## Setting the volume per atom of GaIn3P4 (Cm) by biaxial strain in the (001) plane

At what biaxial strain in the (001) plane does the volume per atom of GaIn3P4 (Cm) reach 24.55 Å³, within 0.05 Å³? We answer this with PET-OMat-S calculations in UPET. The settings open to us are limited to -1.5, -0.75, 0, +0.75 and +1.5 %.

A first calculation at +1.5 % yields 25.46 Å³.
Stretching a crystal usually gives it more volume, as is well established. With the value too high, the search moves to +0.75 % and obtains 25.23 Å³.
From the last two runs, a linear estimate gives roughly −1.47 %. The run at −1.5 %, the closest available, yields 24.54 Å³.
This is close enough to 24.55 Å³, and the search ends after three runs.